This experiment searches 8 crystals of space group R-3 for a minimum direct gap of 3.00 eV, with a tolerance of 0.10 eV. The minimum direct gap of each candidate is obtained separately with optB88-vdW in SIESTA.

The table below lists the formation energy of each candidate, taken from earlier calculations.

\begin{tabular}{lr}
\hline
candidate & formation energy (eV/atom) \\
\hline
CdTiO3 & -2.64 \\
MgGeO3 & -2.33 \\
SiSn3O8 & -1.95 \\
Li2MoGeO6 & -2.13 \\
TiZnO3 & -2.77 \\
CaTiO3 & -3.55 \\
NaBiO3 & -1.27 \\
LiBiO3 & -1.30 \\
\hline
\end{tabular}

Earlier results for crystals of space group R-3 show that those with a higher formation energy mostly have a smaller minimum direct gap. This guides the choice of candidates.

First to be calculated is TiZnO3, with 3.14 eV.

This is too high, so a crystal with a higher formation energy is taken next: CdTiO3, with -2.64 eV/atom. It gives 3.05 eV.

This crystal meets the target of 3.00 eV, which concludes the search after two runs.